Matching a prescribed maximum zone-centre phonon frequency without LO shift within a set of crystals of four elements

We seek, among 12 crystals of four elements, a crystal whose maximum zone-centre phonon frequency without LO shift equals 1063 cm⁻¹ to within 20 cm⁻¹. Each candidate is computed in turn with MACE-MPA-0 in MACE.

For each candidate, the volume per atom from earlier calculations is shown below.

```
candidate           volume per atom (Å³)
Ta3Ni3SiGe2 (P-6)                  14.03
Zr2V3W4Mo (Cmm2)                   16.45
Al2Ga3Sb3As2 (Cm)                  27.09
Mg3Zn4CdTe8 (Pm)                   32.55
TlCuPb2O5 (P4/mmm)                 14.50
ScPb2AsO6 (P4/mmm)                 13.08
Al3In3B2N8 (P3m1)                  11.34
ScInBi2O6 (R-3)                    14.95
MnNi9PdPt (P4mm)                   11.93
ZnGa2GeO6 (P-6m2)                  11.36
KNa2PS4 (I-42m)                    25.68
Nb2VWC4 (Pmm2)                     10.77
```

Earlier results for crystals of four elements indicate that those with a larger volume per atom mostly have a lower maximum zone-centre phonon frequency without LO shift, which is used to guide the search. The first candidate, ScInBi2O6, gives a maximum zone-centre phonon frequency without LO shift of 597 cm⁻¹. A smaller volume per atom is needed, and Al3In3B2N8 (11.34 Å³) is calculated next, returning 1051 cm⁻¹. After two runs, Al3In3B2N8 is found to give 1051 cm⁻¹, which meets the target.